Finding a wanted density among crystals of two elements

Among 13 crystals of two elements, I look for one with a density of 2.47 g/cm³, allowing 0.50 g/cm³ either way. Each candidate is calculated separately with mBEEF in VASP.

As a guide, here is the known mean atomic mass of each candidate.

\begin{tabular}{lr}
\hline
candidate & mean atomic mass (u) \\
\hline
Na5Li3 (Im-3m) & 17.0 \\
GeO2 (P3\_121) & 34.9 \\
CdTe (R3m) & 120.0 \\
NbN (NiAs type) & 53.5 \\
Cu3Au (P6\_3/mmc) & 96.9 \\
WSi2 (I4/mmm) & 80.0 \\
NbAu3 (P4/mmm) & 171.0 \\
AgPd (Pmmn) & 107.1 \\
Ga2O3 (R-3c) & 37.5 \\
TiAl3 (I4/mmm) & 32.2 \\
BP (zinc blende) & 20.9 \\
GaPt (CsCl type) & 132.4 \\
Al3Pd2 (P-3m1) & 58.8 \\
\hline
\end{tabular}

I choose the next candidate using a trend from earlier results: in crystals of two elements, a higher mean atomic mass mostly comes with a higher density.

The first candidate is Cu3Au. Its density comes out as 12.62 g/cm³. Too high, so the next candidate should have a lower mean atomic mass. I pick Na5Li3, with 17.0 u, which gives 0.95 g/cm³. The linear estimate from the last two results is a mean atomic mass of about 27.4 u. Among the remaining crystals, TiAl3 with 32.2 u is nearest, and its result is 3.44 g/cm³. Fitting a straight line through the two latest results, I estimate a mean atomic mass of about 26.3 u. No remaining crystal is closer than BP, with 20.9 u, which gives 3.01 g/cm³. The search ends without a match. The rule that guided it, together with the results so far, places the wanted mean atomic mass between 17.0 u and 20.9 u, and I have no untried candidate in that interval. Of the crystals I computed, BP came closest at 3.01 g/cm³.